Task: find the biaxial strain in the (100) plane at which the density of TaNbO5 (P2/m) reached 4.577 g/cm³, within 0.007 g/cm³. Calculations were run with CHGNet 0.3.0 in the chgnet package. Runs were possible only at -1.5, -1, -0.5 and 0 %.

The series began at -1 %, with a result of 4.674 g/cm³. Since the value was too high and stretching a crystal usually lowers its density, the setting was moved to 0 %. That run gave 4.576 g/cm³. That met the target within the tolerance. The search was closed after two runs. Between the runs, interpolation gave about -0.010 % as the setting for exactly 4.577 g/cm³.